To find the strain along [001] under uniaxial stress at which Ba3SnO (Pm-3m) has a density of 5.69 g/cm³ (within 0.01 g/cm³), I ran a series of PBEsol calculations with Quantum ESPRESSO. The choice is restricted to -3, -1.5, 0, +1.5 and +3 %, since those are the only settings at which runs can be made.

The search begins at 0 %, which gives 5.75 g/cm³.

The value so far is too high, and since stretching a crystal usually lowers its density, the next setting to try is +1.5 %, which gives 5.70 g/cm³.

That is within the tolerance of the target, so the search stops here.